Calculations with r2SCAN in the unnamed plane-wave code are made, candidate by candidate, to find which of 11 films that contain tungsten reaches a surface energy of 3.09 J/m² within 0.10 J/m². Listed below is the mean nearest-neighbour distance of every candidate, as known from earlier calculations.

<table>
<tr><th>candidate</th><th>crystal structure</th><th>film</th><th>mean nearest-neighbour distance (Å)</th></tr>
<tr><td>TaW(010)</td><td>P2/m</td><td>6.8 Å</td><td>2.72</td></tr>
<tr><td>WSiO4(110)</td><td>I4_1md</td><td>4.3 Å</td><td>1.72</td></tr>
<tr><td>NiWO4(010)</td><td>P2/c</td><td>11.2 Å</td><td>1.84</td></tr>
<tr><td>YWO4(010)</td><td>Cmmm</td><td>3.4 Å</td><td>2.03</td></tr>
<tr><td>TaWC(11-20)</td><td>P3m1</td><td>7.7 Å</td><td>2.10</td></tr>
<tr><td>NbW8(100)</td><td>I4/mmm</td><td>14.3 Å</td><td>2.69</td></tr>
<tr><td>AlWO4(110)</td><td>C2/m</td><td>14.5 Å</td><td>1.87</td></tr>
<tr><td>CuWO4(001)</td><td>P2/c</td><td>10.0 Å</td><td>1.83</td></tr>
<tr><td>NbW2CN2(100)</td><td>C2</td><td>9.1 Å</td><td>2.11</td></tr>
<tr><td>ThWB4(010)</td><td>Cmmm</td><td>14.4 Å</td><td>2.05</td></tr>
<tr><td>TiW2(010)</td><td>Cmmm</td><td>20.2 Å</td><td>2.68</td></tr>
</table>

Among films that contain tungsten, a larger mean nearest-neighbour distance has mostly gone with a higher surface energy in earlier results. The choice of candidate is guided by this.

The first candidate is YWO4(010), with a calculated surface energy of 1.11 J/m².

With the result too low, TiW2(010) is calculated next, as its mean nearest-neighbour distance of 2.68 Å is larger. The value obtained is 2.86 J/m².

A larger mean nearest-neighbour distance is sought because the last value is too low. The candidate TaW(010) (2.72 Å) is taken and gives 3.11 J/m².

The crystal sought is thereby found, and no further candidates are examined.